This protocol describes a search through 12 crystals of four elements for a formation energy of -1.2256 eV/atom, within 0.1000 eV/atom. The candidates are calculated one by one with VASP at the PBEsol level. Previous calculations provide the volume per atom of all candidates, and we summarise them in the table that follows.

| candidate | volume per atom (Å³) |
|---|---|
| TaInSeS (Pmc2_1) | 21.71 |
| FeSnBi2O6 (R3) | 13.24 |
| Sc2V2CuPt (P4/mmm) | 15.95 |
| LuScGa2O6 (P-3m1) | 11.35 |
| CdPb2Te2Se (P3m1) | 38.99 |
| Zr2GeSnO8 (P-4m2) | 10.98 |
| Ga3InSb2P6 (P-4m2) | 23.91 |
| In3Au3As2N2 (P4mm) | 19.14 |
| KLiMoCl6 (F-43m) | 24.39 |
| AlGaIn6P8 (Pm) | 24.06 |
| MgZnSn2O6 (Pm) | 11.81 |
| Y2ScAlO6 (I4/m) | 11.05 |

To guide the choice, we rely on a trend seen in earlier results for crystals of four elements: where the volume per atom is larger, the formation energy is mostly higher as well.

1. We begin with LuScGa2O6. Result: -2.8461 eV/atom.
2. We are below the target and go to a larger volume per atom: the calculation for TaInSeS, with a volume per atom of 21.71 Å³, yields -0.7957 eV/atom.
3. Linear estimate from the last two points: a volume per atom of about 19.54 Å³. The closest remaining candidate is In3Au3As2N2, at 19.14 Å³, and it yields 0.5010 eV/atom.
4. Against expectation, the value for In3Au3As2N2 moved away from the target. We keep in mind that the volume per atom is only a rough guide and carry on. Since we are above the target, we move to a smaller volume per atom. MgZnSn2O6, at 11.81 Å³, gives -1.7490 eV/atom.
5. A straight line through the two latest points gives a volume per atom of about 13.52 Å³. The nearest candidate left is FeSnBi2O6 (13.24 Å³), which gives -1.3237 eV/atom.

That meets the target of -1.2256 eV/atom, so the search stops with this crystal.